## Formation energy across crystals that contain indium

The question is which of 13 crystals that contain indium has a formation energy of −2.4566 eV/atom, within 0.0500 eV/atom. I calculated the formation energy for one candidate at a time, with SevenNet-0 in SevenNet.

From earlier calculations we have the volume per atom for each candidate:

```
candidate           volume per atom (Å³)
In7Sb2P5 (R3m)                      29.1
GaInSb2 (P3m1)                      33.3
InCu3O2 (Pmma)                      14.9
Ga3InP4 (R3m)                       22.2
Al3InO6 (Pm)                        11.1
InAu4Pd7 (P-43m)                    20.2
AlGaInN3 (Cc)                       12.6
VIn2CS (P-6m2)                      19.0
Nb6AlIn (Pm-3)                      18.4
Al2InBi2As (Cm)                     31.5
Y3AlIn2N6 (P3m1)                    16.5
AlInAsP (Pm)                        24.7
Sc2AlInN4 (P4/mmm)                  11.3
```

For crystals that contain indium, earlier results link the two properties. Those with a larger volume per atom mostly have a higher formation energy. I picked candidates on that basis.

The search began with VIn2CS. That gives 0.2665 eV/atom. That is too high. So the next candidate has a smaller volume per atom: Al3InO6, at 11.1 Å³. It gives −2.4564 eV/atom. So this is the crystal that meets −2.4566 eV/atom.